### Screening crystals that contain indium by density

Among 12 crystals that contain indium, we looked for one with a density of 4.43 g/cm³, allowing 0.07 g/cm³, and evaluated the candidates one by one with r2SCAN+D3(BJ) in GPAW. The candidates and their known mean atomic mass are as follows.

```
candidate    structure  mean atomic mass (u)
GaIn2SeS3         P3m1                 67.79
GaInAsP            R3m                 72.61
In2Se3           P-3m1                 93.31
AlInAsP           Pmm2                 61.92
Ga3InSe4            Cm                 79.98
GaIn3Se4          P3m1                 91.26
InTe          P6_3/mmc                121.21
GaInTe2           P3m1                109.94
InBPN            P-6m2                 42.65
InAg         CsCl type                111.34
ZnIn2S4         P6_3mc                 60.47
InAs       zinc blende                 94.87
```

Among crystals that contain indium, a higher mean atomic mass has mostly gone with a higher density in earlier results, and this guides which candidate to try.

1. The first candidate is InAs, whose density comes out as 5.63 g/cm³.
2. Since the result is too high, we chose GaInAsP, whose mean atomic mass is lower at 72.61 u, and obtained 5.03 g/cm³.
3. Joining the last two results by a straight line suggests a mean atomic mass of roughly 50.35 u. The closest remaining candidate is InBPN, at 42.65 u, which yields 4.09 g/cm³.
4. The last two results, taken on a straight line, call for a mean atomic mass near 53.49 u, and the best match remaining, ZnIn2S4 with 60.47 u, gives 4.44 g/cm³.

The target, 4.43 g/cm³, is thus matched within the tolerance, and the search ends with this crystal after four runs.